Using PBEsol in VASP 6.6.1, we looked for the biaxial strain in the (100) plane at which the mean nearest-neighbour distance of MgPb7S8 (P2/m) equals 2.834 Å to within 0.001 Å. The calculations can only be carried out at -3, -2, -1 and 0 %, so the answer has to come from among these settings.

The search begins at -2 %, where the value is 2.821 Å.
Our current value is too low. Physics points the way here: stretching a crystal usually moves its atoms apart. Following that, we moved to 0 % and obtained 2.834 Å.
That is close enough to the target of 2.834 Å, and no further runs are needed.